Among 12 crystals of three elements, a crystal with a volume per atom of 29.7 Å³ ± 0.7 Å³ is sought. Candidates are calculated one after another using UPET 0.3.1 at the PET-OMAD-S level. The candidates and their previously known mean atomic masses are as follows.

| candidate | structure | mean atomic mass (u) |
|---|---|---|
| W2MoO9 | P4/mmm | 50.6 |
| Ta2W2Mo3 | C2/m | 145.3 |
| LuNiSb | half-Heusler | 118.5 |
| InAgSn | Amm2 | 113.8 |
| Pb3Te2Se | I4/mmm | 159.3 |
| HfTi7N4 | Imm2 | 47.5 |
| Zn3HgS4 | P3m1 | 65.6 |
| BaPCl | Cc | 67.9 |
| Al5SbAs4 | Imm2 | 55.6 |
| SiPbSb2 | R3m | 119.7 |
| LiGaGe | half-Heusler | 49.8 |
| Ni3PtSi8 | Pm-3m | 49.7 |

Among crystals of three elements, a higher mean atomic mass has mostly been found together with a larger volume per atom in earlier results, and the search is guided accordingly.

1. Starting with Al5SbAs4, a value of 24.0 Å³ was obtained.
2. To bring the value up, the next pick had a higher mean atomic mass. It was BaPCl, whose mean atomic mass was 67.9 u, and the result was 29.7 Å³.

This is within the tolerance of the target, so this crystal is the one sought, and the search was ended after two runs.